## Among crystals that contain nitrogen, a crystal with the wanted maximum zone-centre phonon frequency without LO shift

Which of these 11 crystals that contain nitrogen has a maximum zone-centre phonon frequency without LO shift of 519 cm⁻¹, to within 5 cm⁻¹? We work through them one at a time with rev-vdW-DF2 in CP2K 2026.2.

For every candidate we already know the mean atomic mass. It is listed below.

```
candidate        mean atomic mass (u)
YAlN2 (R-3m)                       36
ScAlN2 (R-3m)                      25
InN (wurtzite)                     64
InAlN2 (R-3m)                      42
ZrN (NiAs type)                    53
BN (P6_3/mmc)                      12
TaN (WC type)                      97
TaNbN2 (P-3m1)                     75
GaAlN2 (R-3m)                      31
TaNbN (P4/nmm)                     96
TaMoN (P4/nmm)                     97
```

Earlier results for crystals that contain nitrogen show that those with a higher mean atomic mass mostly have a lower maximum zone-centre phonon frequency without LO shift. We use this to guide the choice among the candidates. We begin with ScAlN2 and obtain 683 cm⁻¹. The result is above the target. We move to a higher mean atomic mass and pick InAlN2 (42 u), which gives 592 cm⁻¹. From the two latest results, a straight line gives a mean atomic mass of roughly 56 u. Among those left, ZrN is nearest with 53 u, and its result is 631 cm⁻¹. This goes against our rule of thumb: ZrN took us away from the target. So the mean atomic mass is only a rough guide, and the search goes on. To bring the value down we choose a higher mean atomic mass: TaNbN2 has 75 u and gives 517 cm⁻¹. That meets the target of 519 cm⁻¹ within the tolerance, and the search stops here.